We search for the pressure that sets the mean nearest-neighbour distance of Al4In2SbN5 (P3m1) to 2.017 Å within 0.001 Å. Each run uses rev-vdW-DF2 in VASP 6.6.1. Calculations are available only at 0, 1, 2 and 3 GPa.

At 0 GPa, the first calculation yields 2.026 Å.

The result to date is too high. The next step follows from the fact that pressure usually brings the atoms closer together. Setting 2 GPa gives 2.017 Å.

This is within the tolerance, so no further run is needed.